At which biaxial strain in its plane does the mean nearest-neighbour distance of LaCeTe6 (single layer) come to 3.167 Å, within 0.002 Å? This is answered by PBEsol calculations carried out in the unnamed plane-wave code. Results can be obtained at -1, -0.5, 0, +0.5 and +1 % and at no intermediate or additional settings.

At 0 %, a value of 3.150 Å is obtained. It is known that stretching a crystal usually moves its atoms apart. With the current value too low, +1 % was therefore chosen next, and 3.171 Å was obtained. The target lies between the results at 0 % and +1 %, so +0.5 % is tried next. It gives 3.161 Å. No setting meets the target. The target of 3.167 Å lies between the results for the neighbouring settings +0.5 % and +1 %, but neither result is within the tolerance. The closest is +1 %, with 3.171 Å. A straight-line interpolation between the two reaches the target at about +0.80 %.